### A search through crystals of three elements for a wanted value of maximum zone-centre phonon frequency without LO shift

Calculations with SevenNet-l3i5 in SevenNet 0.13.0, one candidate at a time, are used to find which of 14 crystals of three elements has a maximum zone-centre phonon frequency without LO shift of 224.2 cm⁻¹, within 20.0 cm⁻¹.

To guide the search, we use the mean atomic mass of each candidate, which is already available:

| candidate | structure | mean atomic mass (u) |
|---|---|---|
| HfTa3O8 | C2/m | 71 |
| Ti2CuPt | P4/mmm | 89 |
| TlBiS2 | R-3m | 119 |
| Ta2MnFe | P4/mmm | 118 |
| NaLi4F5 | I4/mmm | 15 |
| MoTeO6 | Pmm2 | 40 |
| BeAu4O6 | R-3m | 81 |
| In4SbAs3 | Cmmm | 101 |
| PbClF | P4/nmm | 87 |
| CaClF | P4/nmm | 32 |
| SnTe2O6 | Pa-3 | 52 |
| Cd2TeSe | P3m1 | 108 |
| VSiC2 | P6_3mc | 26 |
| InNi3Sn2 | P6/mmm | 88 |

Among crystals of three elements, a higher mean atomic mass mostly goes with a lower maximum zone-centre phonon frequency without LO shift, according to earlier results. This helps us choose the next candidate. A calculation for NaLi4F5 comes first and yields 522.1 cm⁻¹. Too high. We therefore choose SnTe2O6, whose mean atomic mass is higher (52 u), and find 792.6 cm⁻¹. The result for SnTe2O6 moved away from the target, against the rule of thumb. So the mean atomic mass is not all that counts, and we continue. We are above the target, so we move to Ta2MnFe, with a higher mean atomic mass of 118 u. Its result is 248.6 cm⁻¹. The result is above the target. The next candidate should have a higher mean atomic mass, so we take TlBiS2 (119 u) and obtain 225.4 cm⁻¹. This crystal meets the requirement, and we stop here after four runs.